## Finding a target formation energy among crystals of space group R3m that contain carbon

The goal is a crystal with a formation energy of 0.326 eV/atom. A deviation of up to 0.070 eV/atom is accepted. There are 10 crystals of space group R3m that contain carbon to choose from. We calculate them one by one with PBE in VASP 6.6.1.

The following table lists the volume per atom of the candidates. All values come from earlier calculations.

| candidate | volume per atom (Å³) |
|---|---|
| SiC3 | 8.2 |
| Fe23B3C3 | 10.1 |
| Ti2NbMoC4 | 10.5 |
| TiWCN | 10.2 |
| SiPbC2 | 14.4 |
| Ge2Sn3C9 | 12.2 |
| Hf2NbMoC4 | 11.6 |
| Zr2NbMoC4 | 11.9 |
| GeSn6C9 | 15.3 |
| Si7Ge3C4 | 14.2 |

Earlier work on crystals of space group R3m that contain carbon shows a trend. A larger volume per atom mostly comes with a higher formation energy. The next candidate is chosen with this in mind. First comes Fe23B3C3. Its result is −0.066 eV/atom. Since the result is too low, Zr2NbMoC4 comes next. Its volume per atom of 11.9 Å³ is larger. The calculation gives −0.597 eV/atom. The result for Zr2NbMoC4 moved away from the target. This goes against the rule of thumb. So the volume per atom is not all that counts. The search goes on. Since the result is too low, SiPbC2 comes next. Its volume per atom of 14.4 Å³ is larger. The calculation gives 0.829 eV/atom. A linear estimate from the last two results points to a volume per atom near 13.5 Å³. The closest remaining candidate is Si7Ge3C4 (14.2 Å³). Its result is 0.301 eV/atom. This crystal meets the target of 0.326 eV/atom. No more candidates need testing.